Finding the biaxial strain in the (001) plane at which Ga3AlAs4 (Cm) reaches a target maximum zone-centre phonon frequency without LO shift

Using GFN1-xTB in tblite, we look for the biaxial strain in the (001) plane that brings the maximum zone-centre phonon frequency without LO shift of Ga3AlAs4 (Cm) to 314 cm⁻¹, within 1 cm⁻¹. We're limited here, because the only settings available for a run are -1, -0.5, 0, +0.5 and +1 %.

First we try 0 %. That gives 323 cm⁻¹.

Too high, but one run alone doesn't show the direction, so we try +0.5 % next and get 319 cm⁻¹.

The linear estimate from the last two runs is about +1.12 %. We take +1 %, as close as we can get, which gives 314 cm⁻¹.

So we have hit the target of 314 cm⁻¹ within the tolerance, and it took three runs in total.